Calculations with r2SCAN in VASP 6.6.1 are used to find the share of Se replaced by S at which the lattice parameter b of NbPtTe2Se2 (single layer) comes to 6.208 Å, within 0.005 Å. Only the settings 0, 50, 75 and 100 % are available for runs.

The search starts at 0 %, with a result of 6.273 Å. The first run used a setting at one end of the available range, and its result was too high. Only settings on one side of it remain, so the next run uses 75 %, which gives 6.191 Å.

The last two results, joined by a straight line, reach the target at about 59 %. A run at 50 %, the nearest setting, gives 6.205 Å. The result lies within the tolerance, and the search stops here.

All runs from the preceding steps appear in the table below, kept in the order in which they were made.

| share replaced (%) | b (Å) |
|---|---|
| 0 | 6.273 |
| 75 | 6.191 |
| 50 | 6.205 |